Our question concerns BN (zinc blende): for which biaxial strain in the (111) plane is its longitudinal speed of sound equal to 15.519 km/s, within a tolerance of 0.050 km/s? We answer it by calculation, using Quantum ESPRESSO with PBEsol. In the present case, a calculation can be run at -2, -1, 0, +1 and +2 % only.

At 0 %, the calculated value is 16.038 km/s. The value is above the target, but one run alone does not show which way to move. A second run at −1 % yields 16.269 km/s. If we draw a straight line through the last two runs, it meets the target at roughly +2.2 %. We therefore take the nearest available setting, +2 %, and obtain 15.549 km/s. The value agrees with the target of 15.519 km/s within the tolerance, which concludes the search after three runs.